Search over biaxial strain in the (100) plane for a target mean nearest-neighbour distance in HfTa2NbO8 (Imm2)

At which biaxial strain in the (100) plane does the mean nearest-neighbour distance of HfTa2NbO8 (Imm2) come to 2.0192 Å, within 0.0010 Å? The question was answered with PBE calculations carried out in VASP. Runs are available at -0.8, 0, +0.8 and +1.6 % and at no other settings, which means the setting in question can only be one of these.

The search begins at 0 %, where the result is 2.0280 Å. It is known that stretching a crystal usually moves its atoms apart. With the current value too high, this pointed the search toward −0.8 %, and the run there gave 2.0187 Å.

This satisfies the tolerance, and the search is complete. Between the runs, a value of exactly 2.0192 Å would correspond to about −0.757 %.